The question is at which biaxial strain in the (0001) plane the in-plane stress of Na3LiS4 (P-3m1) reaches -1.10 GPa, to within 0.20 GPa. Calculations with Quantum ESPRESSO at the LDA level are used to answer it. Calculations are, however, available only at -2.4, -1.2, +1.2 and +2.4 %, so the answer must be drawn from these settings alone.

The calculation at +1.2 % returns 1.07 GPa. Because more stretching needs more tensile stress, a value that is too high indicates which side of the range to explore. The next run, at -1.2 %, yields -1.17 GPa. As this is within the tolerance of the target, the search is complete, having required two runs in all.